### Locating the strain along [0001] under uniaxial stress that yields a desired transverse strain for Ga2SbAs (R3m)

This section locates the strain along [0001] under uniaxial stress at which the calculated transverse strain of Ga2SbAs (R3m) equals -0.585 %, within 0.060 %. All runs use MACE-MPA-0 in MACE 0.3.16. No setting other than -3, -1.5, +1.5 and +3 % can be sampled.

We start at +1.5 % and obtain -0.290 %. +3 % is chosen next because the value is too high and a crystal that is stretched in one direction usually shrinks across it. This run gives -0.557 %. The search is complete after two runs, since this value matches the target within the tolerance.